For Si3Ge4Sn (Amm2), the biaxial strain in the (010) plane is sought at which its density comes to 4.12 g/cm³, within 0.01 g/cm³, by means of GFN1-xTB calculations performed with tblite. Calculations are available only at -2.4, -1.2, 0, +1.2 and +2.4 %, so the answer can be given only in terms of these settings.

At 0 %, the initial run produces 4.24 g/cm³.

The value obtained so far is too high, and since stretching a crystal usually lowers its density, the next run was placed at +1.2 %, which gave 4.18 g/cm³.

The last two runs, joined by a straight line, suggest that the target lies at about +2.4 %. The next run therefore uses +2.4 %, the nearest setting available, and gives 4.12 g/cm³.

The result is thus within the tolerance, which concludes the search after three runs.